Which of 13 crystals of two elements has a minimum direct gap of 4.019 eV, within 0.300 eV? The minimum direct gap is calculated with G0W0@r2SCAN in VASP 6.6.1, one candidate at a time. The structures used here are HSE06+D3 relaxations.

The mean atomic mass of each candidate is already known:

| candidate | structure | mean atomic mass (u) |
|---|---|---|
| SiI3 | R-3 | 102 |
| HgS | P3_221 | 116 |
| InSe | P6_3/mmc | 97 |
| HgI | I4/mmm | 164 |
| SO2 | Aea2 | 21 |
| HgF | I4/mmm | 110 |
| CO2 | rutile | 15 |
| AsCl5 | C2/m | 42 |
| GeCl3 | R-3 | 45 |
| RuO4 | C2/c | 33 |
| SnS2 | P6_3mc | 61 |
| GeI3 | R-3 | 113 |
| CF4 | C2/c | 18 |

The choice is guided by earlier results for crystals of two elements: where the mean atomic mass is higher, the minimum direct gap is mostly smaller. HgI comes first. Its minimum direct gap is 3.210 eV. That is too low, so the next candidate has a lower mean atomic mass: HgS, at 116 u. It gives 2.825 eV. Contrary to the guide, HgS moves the result away from the target. Other factors besides the mean atomic mass matter here. The search continues. Since the value is too low, SiI3 is tried next for its lower mean atomic mass of 102 u. It gives 5.208 eV. The last two results, joined by a straight line, reach the target at a mean atomic mass of about 109 u. Of those left, HgF (110 u) is closest. It gives 4.265 eV. That matches 4.019 eV within the tolerance. The search stops after four runs.